**Adjusting the share of Cd replaced by Zn to reach a target lattice parameter c in MgCd2Se3 (P3m1)**

For MgCd2Se3 (P3m1), the aim was to find the share of Cd replaced by Zn at which the lattice parameter c reaches 10.28 Å, to within 0.03 Å. The calculations were made with r2SCAN in VASP 6.6.1. Only the settings 0, 33.3, 66.7, 83.3 and 100 % can be run, and no values in between.

I began at 100 %, which gave 10.00 Å. 83.3 % was tried next, because the first run, made at the end of the range of settings, gave a value that was too low and left candidates on one side only. It gave 10.06 Å. Drawing a straight line through the last two results, one arrives at about 22 %. The closest setting available is 33.3 %, and it gave 10.30 Å. As this is within the tolerance, no further runs were needed. The search took three runs in total.